## Dependence of the band gap of C (diamond) on thickness of a hydrogen-capped film with (110) faces

The aim is the thickness of a hydrogen-capped film with (110) faces giving C (diamond) a band gap of 5.53 eV, within 0.01 eV, found by GLLB-SC calculations in GPAW. All structures are those obtained by prior relaxation with r2SCAN. The runs are restricted to 3.8, 5, 6.3 and 7.5 Å.

The first run, at 3.8 Å, gives 6.28 eV. The next run uses 6.3 Å and gives 5.51 eV. It lies on the only remaining side, because the first run, at an extreme setting, was too high. The target lies between the results at 3.8 Å and 6.3 Å, so 5 Å is tried next, giving 5.53 eV. The target of 5.53 eV is thus met within the tolerance.